A search among aluminium-doped crystals that contain phosphorus for a chosen substitution energy

I searched 8 aluminium-doped crystals that contain phosphorus for a substitution energy of -0.35 eV, allowing 0.04 eV. The calculations were made with PET-MAD-S 1.6 in UPET, one candidate after another.

The following table gives the change in volume per atom of the candidates, taken from earlier calculations.

| candidate | crystal structure | defect | change in volume (%) |
|---|---|---|---|
| Li4Zn4AsP3 | P-43m | Al-doped, cell of 24 atoms | 0.4 |
| Li4Zn4As3P | P-43m | Al-doped, cell of 24 atoms | 0.7 |
| Mg3AsP | Pmm2 | Al-doped, cell of 30 atoms | -0.7 |
| ZnGeAsP | R3m | Al-doped, cell of 28 atoms | 0.7 |
| LiNi2P2 | I4/mmm | Al-doped, cell of 25 atoms | 0.4 |
| Mg2CdAsP | P3m1 | Al-doped, cell of 30 atoms | -0.8 |
| Mg2SnPCl3 | P4/mmm | Al-doped, cell of 28 atoms | -3.3 |
| Nb2Cd3P4 | P-43m | Al-doped, cell of 36 atoms | -1.0 |

Among aluminium-doped crystals that contain phosphorus, a larger change in volume per atom has mostly gone together with a higher substitution energy in earlier results, and this guided the search.

1. The first calculation, for Al-doped Nb2Cd3P4, gave -0.80 eV.
2. Since this falls short of the target, I turned to a crystal with a larger change in volume per atom, namely Al-doped Mg2CdAsP (-0.8 %), and obtained -0.58 eV.
3. This value is too low. A larger change in volume per atom was called for, so I chose Al-doped Mg3AsP, at -0.7 %, which gave 0.13 eV.

I regret that the search ended without finding a crystal that meets the requirement. By the rule that guided it and by the results obtained, the change in volume per atom of the wanted crystal should fall between -0.8 % and -0.7 %. No untried candidate lies in that interval. Of all the crystals computed, Al-doped Mg2CdAsP came closest, with -0.58 eV.